Among 11 crystals with the zinc-blende structure, we look for one with an elastic constant C12 within 3.0 GPa of 66.2 GPa. Calculations with SevenNet-l3i5+D3(BJ) in SevenNet 0.13.0 are run for one candidate at a time.

From earlier calculations we know the volume per atom of each candidate. These values are collected below.

```
candidate  volume per atom (Å³)
CdSe                       28.7
BeSe                       16.8
InN                        15.9
InAs                       28.6
MgSe                       25.9
ZnSe                       22.7
GaAs                       22.9
BAs                        13.6
HgSe                       29.7
AlAs                       22.8
GaN                        11.5
```

Among crystals with the zinc-blende structure, a larger volume per atom mostly goes with a lower elastic constant C12, according to earlier results. We use this to choose the next candidate.

The first candidate is ZnSe, with an elastic constant C12 of 58.5 GPa. The result is below the target. We therefore turn to a crystal with a smaller volume per atom, namely BeSe (16.8 Å³), and obtain 67.5 GPa. This crystal meets the target of 66.2 GPa within the tolerance, so it is the one we wanted.